# A crystal with the wanted ionisation energy among films with (11-20) faces

The task is to find, among 11 films with (11-20) faces, one whose ionisation energy is 5.55 eV, within 0.04 eV. I calculate candidates one by one with PBEsol in the unnamed code. Earlier calculations give the band gap for each candidate, listed below.

| candidate | crystal structure | film | band gap (eV) |
|---|---|---|---|
| ScInSe2(11-20) | R3m | 5.7 Å | 0.82 |
| CdPb3Te4(11-20) | R-3m | 11.2 Å | 0.63 |
| Si3Ge2SnC2(11-20) | P3m1 | 7.2 Å | 0.29 |
| ScZn2Te3H(11-20) | P-6m2 | 5.8 Å | 0.64 |
| AlGaAsN(11-20) | P3m1 | 8.8 Å | 0.46 |
| Al2InAsP2(11-20) | P3m1 | 6.0 Å | 0.50 |
| Ga2AsN(11-20) | R3m | 3.6 Å | 2.04 |
| Ga2SbAs(11-20) | R3m | 4.2 Å | 1.20 |
| AlGaIn3Sb5(11-20) | R3m | 9.0 Å | 0.70 |
| Zn2BeSe2S(11-20) | P3m1 | 5.7 Å | 1.98 |
| In2CS(11-20) | P3m1 | 5.7 Å | 0.20 |

The choice follows a trend from earlier results for films with (11-20) faces: a larger band gap mostly comes with a higher ionisation energy.

I start with Si3Ge2SnC2(11-20), which gives 4.77 eV.

The value is too low. Next is Zn2BeSe2S(11-20), with a larger band gap of 1.98 eV, and it gives 5.92 eV.

Since the result lies above the target, I pick Ga2SbAs(11-20), whose band gap is smaller at 1.20 eV. It gives 5.03 eV.

I have no untried candidate left in the range that matters. The data and the search rule put the band gap of the wanted crystal between 1.20 eV and 1.98 eV, yet every remaining crystal lies outside that window. Zn2BeSe2S(11-20) comes closest with 5.92 eV.